## Searching crystals of space group Cm for a chosen effective hole mass

Which of 12 crystals of space group Cm has an effective hole mass of 4.08 mₑ, within 0.08 mₑ? We calculate the effective hole mass with PBEsol in CP2K 2026.2, one candidate at a time.

Previous calculations supply the band gap for all candidates, which the table shows.

\begin{tabular}{lr}
\hline
candidate & band gap (eV) \\
\hline
AlGa4InN6 & 1.5 \\
Al8In2SbAs4P5 & 0.7 \\
Zn4Te3S & 0.5 \\
LaY2Al3O9 & 2.1 \\
Ta3SbN4O4 & 2.0 \\
Al2Ga2InAs5 & 0.5 \\
ZrTi2Pb3O9 & 2.1 \\
Al8In2Sb2As3P5 & 0.4 \\
Pt2Sn2SeS7 & 0.7 \\
ScIn3O6 & 1.5 \\
In2SiSnO7 & 1.9 \\
AlGaIn2N4 & 0.5 \\
\hline
\end{tabular}

Earlier results on crystals of space group Cm point to a trend: where the band gap is larger, the effective hole mass is mostly larger. This trend guides the choice.

For In2SiSnO7, our first candidate, the effective hole mass is 1.95 mₑ. That is too low, so we turn to a crystal with a larger band gap: LaY2Al3O9, with 2.1 eV. It gives 4.06 mₑ. This crystal meets the requirement, and we end the search.